Among 8 crystals that contain aluminium, we look for one with a mean nearest-neighbour distance of 2.420 Å within 0.030 Å. The mean nearest-neighbour distance is calculated for one candidate at a time with PET-MAD-S 1.6 in UPET.

Below, each candidate is listed with its known mean atomic mass.

```
candidate          mean atomic mass (u)
ScAlIn2N4 (I-42m)                  44.7
Sc3Al2BN6 (Amm2)                   23.6
AlGa3Sb2As2 (Cm)                   78.7
Ga3AlAs4 (Cm)                      67.0
AlHgW2O8 (C2/c)                    60.3
Al3As2P (Cmc2_1)                   43.6
Al2InSb2As (P3m1)                  81.2
AlCd (R-3m)                        69.7
```

The choice of candidates is guided by earlier results for crystals that contain aluminium. In these, the mean nearest-neighbour distance is mostly larger when the mean atomic mass is higher. For AlGa3Sb2As2, the first candidate, the mean nearest-neighbour distance is 2.514 Å. The result is above the target. A lower mean atomic mass is chosen next: AlCd, with 69.7 u, which gives 2.968 Å. AlCd does not follow the rule of thumb, as its result moved away from the target. Other factors besides the mean atomic mass play a role. Since the value is too high, Al3As2P is taken next for its lower mean atomic mass of 43.6 u. The result is 2.405 Å. The result agrees with the target of 2.420 Å within the tolerance. This crystal is the one looked for.